This search sought the biaxial strain in the (010) plane giving Ag5SbS4 (Cmc2_1) a volume per atom of 20.21 Å³, within 0.03 Å³. All runs used PBEsol with VASP 6.6.1. Runs were possible only at -2, -1, 0, +1 and +2 %.

At 0 %, the first run gave 19.96 Å³. It is known that stretching a crystal usually gives it more volume. Because the current value was too low, +1 % was chosen next. It gave 20.12 Å³. A straight line through the two latest runs gave about +1.6 % for the target, so the next run was at +2 %, the closest available. It gave 20.29 Å³. The target, 20.21 Å³, was bracketed by +1 % and +2 % but not reached within the tolerance by either. Of the two, +2 % was closer and gave 20.29 Å³. On a straight line between the results, the target fell at about +1.5 %.